Here the question is at which biaxial strain in the (001) plane the minimum direct gap of Al2InN3 (Cmc2_1) comes to 3.47 eV (within 0.03 eV). Calculations with GLLB-SC in GPAW 26.7.0 provide the answer. The crystal structures had been relaxed with r2SCAN before these calculations. Runs are available at -2, -1, 0, +1 and +2 % and at no other settings.

Beginning at -1 %, we find 3.94 eV. This is too high. We needed a second point to see which direction helps and chose +1 %, which gives 3.65 eV. Following a straight line through the two most recent runs, we expect the target around +2.2 %. At +2 %, the nearest available setting, we obtain 3.47 eV. The result falls within the tolerance, so this setting is the one we keep.